The aim is to find the pressure at which the width of the top valence band of ZnS (wurtzite) reaches 2.57 eV, within 0.05 eV. Calculations with PBE in the unnamed plane-wave code are used. Only the settings -2, -1, 0, 0.9, 2.1, 4.5, 9, 15, 22.5 and 30 GPa are accessible to the calculations.

At 22.5 GPa, the first run yields 2.81 eV.

The result exceeds the target, but one run cannot show the direction. A second run, at 15 GPa, yields 2.59 eV.

This lies within the tolerance, and the search is complete.